**Search over strain along [1-100] under uniaxial stress for the density of LiAg2 (P-62m)**

This section finds, by RPBE calculations in SIESTA, the strain along [1-100] under uniaxial stress at which the density of LiAg2 (P-62m) comes within 0.005 g/cm³ of 7.214 g/cm³. Calculations are available only at -3.6, -2.4, -1.2 and 0 %.

An initial calculation at 0 % gives 7.172 g/cm³.

It is known that stretching a crystal usually lowers its density. As the value so far is too low, the search continued with -1.2 %. The result was 7.212 g/cm³.

The deviation from the target 7.214 g/cm³ is within the tolerance, so the search stops here.